Here the question is at what pressure the Drude plasma energy of NbC (rock salt) comes to 7.611 eV within 0.005 eV, and it is answered by PBEsol calculations run in the unnamed plane-wave code. Runs are restricted to 0, 1.5, 3 and 6 GPa.

A value of 7.586 eV is obtained in the first run, at 0 GPa. Here the opening run sat at a limit of the range and came out too low. The search therefore turns to the remaining side, where 3 GPa gives 7.638 eV. Joining the last two runs by a straight line gives an estimate of about 1.4 GPa, and the closest setting that can be used, 1.5 GPa, gives 7.612 eV. That is close enough to 7.611 eV, and the search concludes after three runs.